# Searching over the share of Mo replaced by V for a wanted volume per atom in Mo (bcc)

The question is at what share of Mo replaced by V the volume per atom of Mo (bcc) equals 15.65 Å³, give or take 0.10 Å³. Each run is an r2SCAN calculation in VASP 6.6.1. Calculations can be done at 0, 25, 50, 75 and 100 % and at no other setting.

We start at 25 % and get 15.05 Å³.
That falls short of the target. A second run at 0 % should show the direction, and it gives 15.71 Å³.
Good enough. The search is finished.
If exactly 15.65 Å³ is wanted, interpolation between runs points to about 2.3 %.